The task is to find the share of Bi replaced by Sb at which GaInBiAs (R3m) has a mean nearest-neighbour distance of 2.5533 Å, within 0.0010 Å. I use r2SCAN+D3(BJ)-ATM calculations in the unnamed code for it. The available runs cover 0, 25, 50, 75 and 100 %, with nothing in between.

My first run is at 25 %. It gives 2.5617 Å. That is too high, and one run does not tell me which way to go, so I make a second run at 75 %. It gives 2.5499 Å. The linear estimate from the last two runs puts the target at about 61 %. At 50 %, the closest setting I can use, the value is 2.5553 Å. Although 2.5533 Å falls between the results for the neighbouring settings 50 % and 75 %, neither of them comes within the tolerance, so the search ends without a match. Of the two, 50 % comes closest with 2.5553 Å, and interpolating linearly between them puts the target near 59 %.